Our aim is to tune the biaxial strain in the (001) plane until the density of LiBiTeO6 (Imma) equals 5.20 g/cm³ within 0.01 g/cm³, with every step computed using PBEsol in the unnamed plane-wave code. A run is possible at each of 0, +0.5, +1 and +1.5 %, and these are the only settings we can use.

At 0 %, the initial run gives a value of 5.23 g/cm³.

The result up to this point is too high. It is known that stretching a crystal usually lowers its density, so the setting has to be shifted accordingly, and with +0.5 % the calculation gives 5.20 g/cm³.

This lies within the tolerance of the target, so the search ends here.